Selecting from crystals of space group R-3m by density

The question is which of 11 crystals of space group R-3m has a density of 3.6 g/cm³, within 0.2 g/cm³. The density is calculated with PBE in the unnamed plane-wave code, one candidate at a time.

For all candidates, the mean atomic mass is known in advance:

```
candidate  mean atomic mass (u)
AlGa2Sb3                     89
MnCu                         59
Te                          128
CsSn2                       123
Hf2C                        123
SrHfSn3                     124
Ag2As                        97
Al3N2                        22
RbCrP2                       50
YAl2N3                       31
Fe                           56
```

The choice is guided by earlier results for crystals of space group R-3m, in which the density is mostly higher where the mean atomic mass is higher.

The search starts with MnCu, which gives 8.7 g/cm³.

Too high. Moving to a lower mean atomic mass, the next candidate is YAl2N3 (31 u), which gives 2.9 g/cm³.

This result is too low, so a crystal with a higher mean atomic mass is taken next: RbCrP2, with a mean atomic mass of 50 u. It gives 3.7 g/cm³.

The crystal sought is thus found, its value meeting the target of 3.6 g/cm³ within the tolerance.